Which biaxial strain in the (001) plane gives Si2GeC (P-4m2) a volume per atom of 15.74 Å³, within 0.04 Å³? This is determined with PBE in GPAW 26.7.0. Calculations can be run at -2, -1, 0, +1 and +2 % only.

A first run at 0 % yields 15.40 Å³. The value so far is too low. Since stretching a crystal usually gives it more volume, the next run uses +1 %, which gives 15.58 Å³. The last two runs, joined by a straight line, put the target at about +1.9 %. The run at +2 %, nearest available, gives 15.75 Å³. That is close enough to the target, so the search stops here.